**Tuning the Fermi velocity of HfN (rock salt) through the pressure**

The aim of this part of the work was to locate the pressure for which the Fermi velocity of HfN (rock salt) equals 11.473 ×10⁵ m/s within a tolerance of 0.020 ×10⁵ m/s. The calculations were carried out with r2SCAN in Quantum ESPRESSO. The structures entering the calculations were taken from an earlier relaxation with PBEsol. Since runs are possible only at 0, 3, 6 and 12 GPa, the answer is restricted to these values.

The search started from 0 GPa, which gives a value of 11.279 ×10⁵ m/s. The opening run used an extreme setting and fell short of the target. This left settings on only one side to test, so 3 GPa was tried next and yielded 11.382 ×10⁵ m/s.

Drawing a straight line through the last two points suggests that the target is reached at roughly 5.7 GPa. At the nearest available setting, 6 GPa, the calculation yields 11.480 ×10⁵ m/s. This value lies within the tolerance, so the search was complete after three runs.